Using revPBE in SIESTA, we look for the biaxial strain in the (001) plane at which Hf4ZnSn (C2/m) reaches a strain normal to the plane of 1.544 %, allowing a deviation of 0.300 %. Runs exist for -3, -1.5, +1.5 and +3 % and for no other settings, so the question has to be answered on this grid.

A first calculation at +3 % yields −2.414 %. As a crystal that is stretched in a plane usually gets thinner across it, and the present value is too low, the search moves towards −1.5 %. With this setting we obtain 1.632 %. With this value inside the tolerance, the search is complete after two runs. By interpolation between the runs, exactly 1.544 % corresponds to about −1.40 %.